The following runs, performed with rev-vdW-DF2 in VASP, seek the strain along [1-100] under uniaxial stress that brings the volume per atom of Si3Ge2Sn3C4 (P3m1) to 16.62 Å³, with a tolerance of 0.02 Å³. Calculations are available only at the following settings: -4.5, -3, -1.5 and 0 %.

A first calculation at 0 % returns 16.78 Å³. So far the result is too high. It is known that stretching a crystal usually gives it more volume. The search therefore moves to −1.5 %, which yields 16.62 Å³. The result is within the tolerance, so no further run is needed. In total, two runs were made.